Calculations with PBEsol in VASP tell us at which share of Zn replaced by Pd the product of resistivity and mean free path of ZnCu (R-3m) equals 7.74 ×10⁻¹⁶ Ω m² within 0.09 ×10⁻¹⁶ Ω m². The available runs use 0, 33.3, 66.7 and 100 %, and nothing lies in between.

A first run at 100 % returns 8.95 ×10⁻¹⁶ Ω m².

The search starts at the end of the available range, but the value there is too high. As a result, every remaining candidate lies on one side, and 66.7 % comes next. It yields 8.35 ×10⁻¹⁶ Ω m².

A straight line through the last two runs reaches the target at about 33 %. The nearest available setting is 33.3 %, and it gives 7.79 ×10⁻¹⁶ Ω m².

This lies within the tolerance, so the search stops after three runs.